Suppose we need the lattice parameter a of Pb (bcc) to be 3.30 Å, to within 0.03 Å. At which share of Pb replaced by Ag does that happen? Calculations with SevenNet-l3i5 in SevenNet can tell us. You cannot pick any value you like here. Runs are possible at 0, 25, 50, 75 and 100 %, and at no other settings.

To begin, a run at 0 % yields 4.00 Å. At this point the search has one direction open: the first run used an end setting and its value was too high. So 50 % is next, and it gives 3.69 Å.

Right direction, not far enough. So the next setting is 75 %, and the result is 3.47 Å. Using a straight line through the two latest results, the estimate is about 94 %. The closest setting we can use is 100 %, and it yields 3.31 Å. That is within the tolerance of the target, so the search is finished.